Matching a set elastic constant C44 within crystals that contain oxygen

The task is to find, among 15 crystals that contain oxygen, the one with an elastic constant C44 of 20.3 GPa within 3.0 GPa. Calculations with SevenNet-l3i5+D3(BJ) in SevenNet treat the candidates one by one.

For each candidate, the formation energy is already known from earlier calculations:

| candidate | structure | formation energy (eV/atom) |
|---|---|---|
| LuScO3 | R-3c | −3.47 |
| ScAlGa2O6 | R3 | −2.60 |
| MgZn3CdO5 | R3m | −1.58 |
| LaYScAlO6 | R3 | −3.36 |
| YAl3O6 | R3 | −3.16 |
| ZrHfSiGeO8 | I-4m2 | −2.90 |
| NaNbO3 | R3c | −2.46 |
| Cs3RbO2 | R-3m | −1.08 |
| Sc2AlBiO6 | P-6m2 | −2.61 |
| ScInO3 | R3c | −2.61 |
| LiPbBO4 | I-4 | −1.71 |
| ZnSnO2 | I4mm | −1.26 |
| ZrGeO4 | I4_1/amd | −2.56 |
| AlInCdO4 | R3m | −1.94 |
| TiSnPb2O6 | P4mm | −1.92 |

For crystals that contain oxygen, earlier results link a higher formation energy to a lower elastic constant C44 in most cases. The choice of the next candidate follows this trend.

A calculation for LuScO3, the first candidate, gives an elastic constant C44 of 52.6 GPa.

Since the value lies above the target, the search picks Sc2AlBiO6, whose formation energy of −2.61 eV/atom is higher. It gives 48.0 GPa.

The value is too high, so TiSnPb2O6, with a higher formation energy of −1.92 eV/atom, comes next and gives 49.7 GPa.

The step to TiSnPb2O6 goes the wrong way despite the rule of thumb. The formation energy guides the search only roughly. Since the value lies above the target, the search picks Cs3RbO2, whose formation energy of −1.08 eV/atom is higher. It gives 2.6 GPa.

A linear estimate from the last two results places the target near a formation energy of −1.40 eV/atom. The closest candidate left is ZnSnO2, at −1.26 eV/atom, which yields 11.1 GPa.

A straight line through the last two results reaches the target at a formation energy near −1.45 eV/atom. Nearest among those left is MgZn3CdO5 (−1.58 eV/atom), with a result of 23.2 GPa.

With this match, the search concludes after six runs.